Using r2SCAN in GPAW, we went through 11 crystals that contain arsenic one candidate at a time, looking for one with a minimum direct gap of 0.495 eV, within 0.060 eV. Structural relaxation was carried out separately, with PBE, ahead of these calculations. For guidance we list the known mean atomic mass of each candidate:

| candidate | structure | mean atomic mass (u) |
|---|---|---|
| Ga3As2P | Imm2 | 65 |
| AlGa2As2P | P3m1 | 58 |
| K4ZnAsP | R3m | 47 |
| In2AsP | R3m | 84 |
| AlGa2AsP2 | Imm2 | 51 |
| Al5As2P3 | Imm2 | 38 |
| LiCdAs | half-Heusler | 65 |
| Al4GaAs5 | Imm2 | 55 |
| AlIn2As2P | P3m1 | 73 |
| Al4Sb3As | Amm2 | 69 |
| AlGa2As3 | P3m1 | 65 |

Earlier work on crystals that contain arsenic shows that their mean atomic mass and minimum direct gap mostly move in opposite directions: a higher mean atomic mass tends to mean a smaller minimum direct gap. This informs our choice.

The search starts with Al4GaAs5, which gives 1.895 eV. Being above the target, this calls for a candidate with a higher mean atomic mass. In2AsP, at 84 u, gives 0.268 eV. Since the value is too low, the next candidate should have a lower mean atomic mass. We chose AlIn2As2P, with 73 u, and found 0.787 eV. In short, the search comes up empty. Judging by the results so far and the rule we followed, the wanted crystal should have a mean atomic mass between 73 u and 84 u, but the candidates not yet computed all lie outside this range. The closest value we obtained was 0.268 eV, for In2AsP.